To find the biaxial strain in the (001) plane that brings the density of Mg2GeSnN4 (Pc) to 4.728 g/cm³ within 0.009 g/cm³, runs with PBE in VASP 6.6.1 are made at several settings. Runs could be performed at -1, 0, +1 and +2 % and at no other settings.

The first run, at 0 %, gives 4.664 g/cm³.
Here the value was too low, and stretching a crystal usually lowers its density. The next setting chosen on that basis was -1 %, giving 4.723 g/cm³.
The result falls within the tolerance, which concluded the search.